We search for the biaxial strain in the (0001) plane that brings the density of MgPbSeS (P-6m2) to 6.12 g/cm³. The tolerance is 0.01 g/cm³. All runs use PBEsol in VASP. We can run at -0.8, 0, +0.8 and +1.6 %. No other settings are possible.

The search begins with a run at 0 %, which gives 6.19 g/cm³. So far the result is too high. Since stretching a crystal usually lowers its density, the next run uses +0.8 %. The result is 6.12 g/cm³. This result meets the target. The search stops after two runs.